Candidates come from a set of 9 crystals that contain silicon, and PBE+U calculations in VASP 6.6.1 give the volume per atom of each in turn until one reaches 12.7 Å³, within 0.4 Å³. We already know the mean atomic mass of each candidate. The values follow.

```
candidate,structure,mean atomic mass (u)
BaGdSi4N7,P6_3mc,39
Ba3CoSi2O8,P-3m1,47
Gd2Zn2SiO7,P-42_1m,49
Mg3NiSi2O8,Pmc2_1,23
Gd3Si2P4,C2/c,72
Na2VSiO5,P4/nmm,23
CaGd3Pt2Si6,P6/mmm,89
EuCrSi3,P6_3mc,58
MnCu2SiO5,P4/nmm,32
```

Earlier results for crystals that contain silicon show that those with a higher mean atomic mass mostly have a larger volume per atom. This guides the choice of the next candidate.

The search begins with Gd2Zn2SiO7. Its volume per atom comes out at 13.3 Å³. The result lies above the target. We move to a lower mean atomic mass and take Ba3CoSi2O8 (47 u), which yields 14.6 Å³. The result for Ba3CoSi2O8 increases the distance to the target, against expectation from its mean atomic mass. The search proceeds with other candidates. To bring the result down toward the target, we choose a lower mean atomic mass: BaGdSi4N7 with 39 u, giving 12.5 Å³. With this result, the crystal matches the target, and the search finishes.